Which of 17 crystals that contain nickel has a volume per atom of 13.23 Å³, within 0.20 Å³? I calculate the volume per atom with MACE-MPA-0 in MACE 0.3.16, one candidate at a time. I list the known mean atomic mass for each candidate here.

| candidate | mean atomic mass (u) |
|---|---|
| NiPdSn (I4/mmm) | 95 |
| TiAlNi (P3m1) | 45 |
| InNiAgAu (F-43m) | 120 |
| LuNiSb (half-Heusler) | 118 |
| InNiCu2 (F-43m) | 75 |
| Ni3Ag2Sn2 (C2/m) | 90 |
| CoNiPtW (Pmmm) | 124 |
| CoNi2 (CdI2 type) | 59 |
| Nb3Ni (Cu3Au type) | 84 |
| NiCuPtMo9 (P4mm) | 98 |
| Ni3RuSi2Ge2 (Pm) | 60 |
| InNi2Cu (F-43m) | 74 |
| TaNbV2Ni12 (Fmm2) | 68 |
| NiIrSiGe (Pmc2_1) | 88 |
| Zr2Co3Ni (R-3m) | 70 |
| AlCoNiCu (P4mm) | 52 |
| AlCdNiCu (F-43m) | 65 |

In earlier results for crystals that contain nickel, the mean atomic mass and the volume per atom mostly rise together: a higher mean atomic mass usually means a larger volume per atom. I let this guide the search.

My first calculation is for AlCdNiCu, which gives 14.32 Å³. The result is above the target. I therefore choose AlCoNiCu, with a lower mean atomic mass of 52 u, and get 11.80 Å³. By a straight line through the two latest results, the target should lie at a mean atomic mass near 59 u. The remaining crystal closest to this is CoNi2 (59 u). Its result is 10.97 Å³. Against the rule of thumb, CoNi2 takes me further from the target. The mean atomic mass alone does not decide the result, and I go on. I need a higher value, so I go to a crystal with a higher mean atomic mass. For Ni3RuSi2Ge2, with 60 u, I get 13.34 Å³. This is the crystal I was looking for, so the search ends after four runs.